Calculations with PET-MAD-S 1.6+D3(BJ) in UPET 0.3.1 determine at which biaxial strain in the (0001) plane the mean nearest-neighbour distance of WSeS (P-6m2) reaches 2.465 Å, to within 0.001 Å. Only the settings 0, +0.8, +1.6 and +2.4 % can be computed.

At +1.6 %, the first run yields 2.471 Å.

The value so far is too high. Since stretching a crystal usually moves its atoms apart, the next run uses +0.8 %, which gives 2.465 Å.

This meets the target: at +0.8 %, the value is 2.465 Å, after two runs.